**Screening crystals that contain zirconium by elastic constant C33**

An elastic constant C33 of 138.4 GPa, within 20.0 GPa, is wanted from one of 11 crystals that contain zirconium. Calculations with SevenNet-0 in SevenNet test the candidates one after another.

We already know the volumes per atom from earlier calculations. They are:

| candidate | structure | volume per atom (Å³) |
|---|---|---|
| Zr2TiC | P6_3/mmc | 17.39 |
| Zr2Cr2SiC3 | P3m1 | 12.08 |
| Sr2ZrVS6 | P-3m1 | 23.63 |
| ZrTaVN3 | P-6 | 11.43 |
| ZrSi2C3 | P3m1 | 12.34 |
| ZrO2 | P4_2/nmc | 11.75 |
| ZrHf2TiN4 | R3m | 11.32 |
| KLaZr2O6 | P4/mmm | 14.59 |
| ZrMoCN | R3m | 11.25 |
| ZrHfPb2O6 | P4/mmm | 14.63 |
| ZrHf3W2N6 | R3 | 11.22 |

In crystals that contain zirconium, a larger volume per atom tends to come with a lower elastic constant C33. Earlier results show this, and it steers the next pick. First comes ZrHf2TiN4, with a result of 344.5 GPa. The result exceeds the target, so a larger volume per atom is needed. Zr2TiC has 17.39 Å³ and gives 129.8 GPa. The target was 138.4 GPa, and this crystal meets it. We stop after two runs.